Biaxial strain in the (001) plane and the density of Ce2GaSb4As (I4mm)

The search described here concerns the biaxial strain in the (001) plane at which the density of Ce2GaSb4As (I4mm) attains 8.003 g/cm³, allowing a deviation of 0.010 g/cm³. It relies on calculations with PBEsol, run in VASP. Results can be obtained at -3.6, -2.4, -1.2 and 0 %, and at no other settings.

The first run, at -2.4 %, gives 8.184 g/cm³. The result so far is too high. The relation that stretching a crystal usually lowers its density determines the side on which the search continues, and the calculation at -1.2 % yields 8.098 g/cm³. A straight line through the last two runs reaches the target at about +0.1 %. The nearest available setting is 0 %, which gives 8.001 g/cm³. With this result the target of 8.003 g/cm³ is met within the tolerance, and the search is complete.